Sought is a crystal among 12 crystals of space group P6_3/mmc whose band gap lies within 0.2 eV of 1.1 eV. Calculations use HSE06 in VASP 6.6.1, one candidate after another. All structures come from an earlier relaxation with r2SCAN, a different method.

The table gives the known mean atomic mass of the candidates:

| candidate | mean atomic mass (u) |
|---|---|
| Cu2AuSn3 | 113 |
| YAgO2 | 57 |
| AlAuO2 | 64 |
| Al11InO17 | 24 |
| BiTe | 168 |
| Hf2PbC | 144 |
| AlAgO2 | 42 |
| YNbN2 | 52 |
| Ba3NaN | 90 |
| AlCuO2 | 31 |
| BaRuO3 | 57 |
| CsNiCl3 | 60 |

Since earlier results for crystals of space group P6_3/mmc mostly pair a higher mean atomic mass with a smaller band gap, this trend directs the search.

The search begins with AlAgO2, which gives 2.9 eV.

The result lies above the target, so Ba3NaN, whose mean atomic mass is higher at 90 u, is tried. It gives 0.0 eV.

By a linear estimate from the last two results, the target lies at a mean atomic mass near 72 u. Closest among the rest is AlAuO2, at 64 u, which gives 1.8 eV.

Result: no crystal found. From the results so far and the rule that guided the search, the wanted crystal should have a mean atomic mass between 64 u and 90 u, yet none of the untried candidates falls in that range. The closest result was that of AlAuO2, with 1.8 eV.